Using CP2K with LDA, the surface energy was computed candidate by candidate to find which of 10 films with (110) faces comes to 0.758 J/m² within 0.060 J/m². Listed below is the mean nearest-neighbour distance for each candidate, as known from earlier calculations.

```
candidate     crystal structure    film  mean nearest-neighbour distance (Å)
V2CN(110)                P4/mmm   6.2 Å                                 1.97
Sn(110)                I4_1/amd   8.2 Å                                 2.92
InBi(110)           zinc blende  11.8 Å                                 2.86
MgZnO2(110)              P4/mmm   4.3 Å                                 2.10
ZnO(110)            zinc blende   6.4 Å                                 1.89
ZrO2(110)              I4_1/amd   4.2 Å                                 1.96
InN(110)            zinc blende   5.4 Å                                 2.08
AlN(110)            zinc blende   7.8 Å                                 1.82
ZnCo2Ge(110)            Heusler   8.0 Å                                 2.38
GaN(110)            zinc blende  11.3 Å                                 1.90
```

Among films with (110) faces, a larger mean nearest-neighbour distance has mostly gone with a lower surface energy in earlier results, and the choice of candidates follows this trend.

The search opens with ZnCo2Ge(110), whose surface energy comes out at 1.731 J/m². The value lies above the target. The search therefore moves to Sn(110), whose mean nearest-neighbour distance of 2.92 Å is larger, and obtains 0.721 J/m². This crystal is therefore the one sought, and the search ends here.